Target: a lattice parameter c of 8.656 Å for Na3Sb (P6_3/mmc), within 0.040 Å, set by pressure. Runs use PET-OMAD-S in UPET. The choice of setting is restricted to 0, 2, 4, 6 and 8 GPa.

The search begins at 0 GPa, giving 9.451 Å. With the value too high and given that pressure usually shortens the lattice parameters, the next run uses 4 GPa. It gives 8.944 Å.

A straight line through the last two runs reaches the target at about 6.3 GPa. The nearest available setting, 6 GPa, gives 8.771 Å. The last two runs, joined by a straight line, reach the target at about 7.3 GPa. The run at 8 GPa, the nearest setting, yields 8.632 Å. The target 8.656 Å is met within the tolerance, which ends the search after four runs.